Finding the pressure that gives Li2PdI6 (I4/mmm) the wanted density

At which pressure does the density of Li2PdI6 (I4/mmm) come to 4.474 g/cm³, within 0.020 g/cm³? Calculations with PBE in VASP 6.6.1 answer this. The settings that can be run are 0, 0.5, 1 and 1.5 GPa, and nothing in between.

At 1 GPa, the first run gives 4.723 g/cm³. So far the result is too high, and it is known that pressure raises the density. The search therefore continues with 0 GPa and obtains 4.476 g/cm³. This result lies within the tolerance, and the search ends here.